Progress report: biaxial strain in the (001) plane and the density of CuPd (CsCl type)

I am looking for the biaxial strain in the (001) plane at which the density of CuPd (CsCl type) comes to 10.806 g/cm³ (within 0.008 g/cm³), using PBEsol in the unnamed code. I have set up calculations at -2.4, -1.2, 0, +1.2 and +2.4 % only. Settings between these values are not possible.

My first calculation was at -1.2 %. The result is 10.894 g/cm³. The value so far was too high. Since stretching a crystal usually lowers its density, I moved to +1.2 %, on the side this points to, and obtained 10.810 g/cm³. This is within the tolerance, so I stopped the search after two runs.